I looked for the biaxial strain in the (0001) plane at which the volume per atom of MgTi2NiO6 (R3) hits 10.33 Å³ (tolerance 0.02 Å³), using rigid-ion Morse in LAMMPS 22 Jul 2025. Runs are only available at -1, 0, +1 and +2 %.

I started at 0 % and got 10.48 Å³. Since stretching a crystal usually gives it more volume and the value so far is too high, -1 % is the next setting to try. It gives 10.34 Å³. That is close enough, so the search stops after two runs.